Here we search for the share of Mn replaced by Sc that brings the density of states near the Fermi level of Mn3AlC (Pm-3m) to 0.26 states/eV per atom, to within 0.01 states/eV per atom. Each trial is a calculation with r2SCAN in GPAW. Only 0, 33.3, 66.7, 83.3 and 100 % are available as settings for the runs, and any answer must be chosen from among them.

We begin with a first run at 66.7 %, which gives 0.35 states/eV per atom.
The value is above the target. Since one run does not show the direction, we try 33.3 % next and get 0.46 states/eV per atom.
From a linear estimate based on the latest two runs, the target should be reached at about 94 %. We choose 100 % as the nearest setting and obtain 0.26 states/eV per atom.
The result lies within the tolerance, which means the search is finished. Reaching 0.26 states/eV per atom took three runs.